We have 13 crystals that contain yttrium and want one whose band gap is 3.344 eV, plus or minus 0.100 eV. One candidate at a time, we calculate it with PBE+D3(BJ) in the unnamed code.

We can start from what earlier calculations tell us, namely the formation energy of each candidate:

```
candidate,structure,formation energy (eV/atom)
YAsTe2Se2,P-6m2,-0.55
Y2Bi2AsCl,P3m1,-0.73
LiYI2F2,R3m,-2.50
Y2Bi2PCl,P3m1,-0.79
YAgI2F2,R3m,-2.09
Y2Bi2SbCl,P3m1,-0.59
YVSe4,P-6m2,-0.79
La3YGe2I4,Pm,-1.46
LaY3I4O4,I4mm,-2.95
La3YI4O4,I4mm,-2.97
Y2Bi2NCl,P3m1,-0.84
YCl3,C2/m,-2.44
Y2SeS2,P-3m1,-1.65
```

So for crystals that contain yttrium, the earlier results suggest a rule: when the formation energy is higher, the band gap is mostly smaller. We use that to pick candidates.

Let's begin with LiYI2F2. Its band gap is 1.512 eV. Since that's too low, we look for a lower formation energy. For La3YI4O4 the formation energy is -2.97 eV/atom, and the result is 3.245 eV. That is within the tolerance, so this crystal is the one we were looking for, found after two runs.